Screening crystals that contain vanadium for a given mean nearest-neighbour distance

A mean nearest-neighbour distance of 2.39 Å, within 0.02 Å, is sought among 8 crystals that contain vanadium. Candidates are calculated one after another with PBEsol in VASP 6.6.1. The mean atomic mass is already available for each candidate. It is shown in the table.

```
candidate          mean atomic mass (u)
TiNbV2Si4 (Pmm2)                  44.37
V6Bi3Sb (R3m)                    105.44
VCo2Ir2Ge (P-6m2)                104.31
Sr2VGaO6 (Fm-3m)                  39.19
V4Ag5 (I4/mmm)                    82.57
VCrF6 (R-3)                       27.12
HfNb2VN4 (P2/m)                   58.91
BaSrV2O6 (P-6m2)                  42.28
```

The search was guided by earlier results for crystals that contain vanadium. In these, the mean nearest-neighbour distance is mostly larger where the mean atomic mass is higher. The search begins with Sr2VGaO6, which gives 2.05 Å. This is too low. A crystal with a higher mean atomic mass is next. This is V4Ag5, with a mean atomic mass of 82.57 u. It gives 2.59 Å. A linear estimate from the last two results gives a mean atomic mass of about 66.50 u. The closest remaining crystal is HfNb2VN4, at 58.91 u. Its result is 2.15 Å. Of the values computed in three runs, the one for V4Ag5 (2.59 Å) came closest. By those results and the search rule, the wanted crystal should have a mean atomic mass between 58.91 u and 82.57 u. No untried candidate falls there, so the search ends without a result.